Search among crystals of space group P2 for a target band gap

We have been working through 9 crystals of space group P2 to find one with a band gap of 1.620 eV, within 0.070 eV, by calculating the band gap of each candidate in turn with LDA in GPAW. Structural relaxation had already been carried out with PBE+D3(BJ) before these values were calculated. Below, each candidate appears with its mean atomic mass, which was available from the outset.

| candidate | mean atomic mass (u) |
|---|---|
| ScTaCl8 | 51 |
| ZrTiCl8 | 42 |
| HfTiI8 | 124 |
| ZrHfBr4Cl4 | 73 |
| HfTiBr8 | 87 |
| HfTiCl8 | 51 |
| ZrHfI4Cl4 | 92 |
| ZrHfBr8 | 91 |
| Ta2GaBiSe8 | 106 |

The selection was guided by the trend seen earlier for crystals of space group P2, in which a higher mean atomic mass mostly comes with a smaller band gap. We began with HfTiCl8 and obtained a band gap of 2.279 eV. The result was too high. We therefore chose a candidate with a higher mean atomic mass, ZrHfBr4Cl4 with 73 u, and obtained 2.791 eV. The calculation for ZrHfBr4Cl4 did not follow the rule of thumb and led away from the target, so the mean atomic mass cannot be the whole story. We pressed on with the remaining candidates. Since the value lay above the target, the next candidate was Ta2GaBiSe8, which has a higher mean atomic mass of 106 u, and its calculation returned 0.000 eV. From a linear estimate based on the last two results we expected the target near a mean atomic mass of 87 u, so we took HfTiBr8, the closest remaining candidate at 87 u, and obtained 1.664 eV. This is the crystal that was sought, so the search ended here after four runs.